# Biaxial strain in the (100) plane required for a given volume per atom of AlGaInSb3 (Imm2)

For AlGaInSb3 (Imm2), the biaxial strain in the (100) plane is varied until the volume per atom equals 31.421 Å³ within 0.090 Å³. Each run uses PBEsol in VASP. The available settings are restricted to -1, 0, +1 and +2 %.

The first run, at -1 %, gives 30.351 Å³. +1 % is chosen next because the value so far is too low and stretching a crystal usually gives it more volume. It gives 31.182 Å³. The last two runs define a straight line that meets the target at about +1.6 %. At +2 %, the nearest setting available, the result is 31.625 Å³. No available setting meets the target. The neighbouring settings +1 % and +2 % give results on either side of 31.421 Å³, both outside the tolerance. Closest is +2 %, with 31.625 Å³. Linear interpolation between the two places the target at about +1.5 %.